Among 8 crystals that contain caesium, one with a maximum zone-centre phonon frequency without LO shift of 319 cm⁻¹ within 10 cm⁻¹ is sought. Candidates are calculated one after the other with MACE-MPA-0 using MACE 0.3.16. The bulk modulus of each candidate is known from earlier calculations and is listed in the following table.

```
candidate	bulk modulus (GPa)
Cs2AuBiI6 (P4/mmm)	15.0
CsTi2P2 (I4/mmm)	32.5
CsGeI2Br (P4/mmm)	20.2
CsNa2As (Heusler)	21.5
CsCaI2Cl (P4/mmm)	17.4
Cs2GaAgCl6 (P-3m1)	11.4
CsNbO3 (P4mm)	57.1
CsV2P2 (I4/mmm)	46.0
```

For crystals that contain caesium, previous results suggest that the bulk modulus and the maximum zone-centre phonon frequency without LO shift tend to rise together: those with a higher bulk modulus mostly have a higher maximum zone-centre phonon frequency without LO shift. This serves as a guide in the present search. The first candidate is Cs2AuBiI6, with a maximum zone-centre phonon frequency without LO shift of 109 cm⁻¹. To raise the result, a candidate with a higher bulk modulus is selected, namely CsTi2P2 (32.5 GPa). It yields 313 cm⁻¹. This crystal is therefore the one that was sought, and the search ends after two runs.